**Adjusting the share of Br replaced by Cl to reach a required maximum atomic spin moment of CrBr3 (single layer)**

The aim is to find the share of Br replaced by Cl that brings the maximum atomic spin moment of CrBr3 (single layer) to 3.025 μB, with a tolerance of 0.005 μB. Runs were done with PBE+rVV10L+U in VASP 6.6.1. The crystal structures had been relaxed beforehand with PBEsol, a different method from the one used here. It should be kept in mind that calculations are possible at 0, 33.3, 50, 83.3 and 100 % and at no other settings.

At 100 %, a value of 2.981 μB is obtained. 83.3 % was taken next, giving 2.996 μB. This follows because the first run, made at an extreme setting, was too low, so only settings on one side were left.

From a straight line through the two most recent results, the target should be met near 51 %. The run was made at 50 %, the nearest possible setting, giving 3.028 μB. The result is close enough to the target of 3.025 μB, and three runs were needed in total.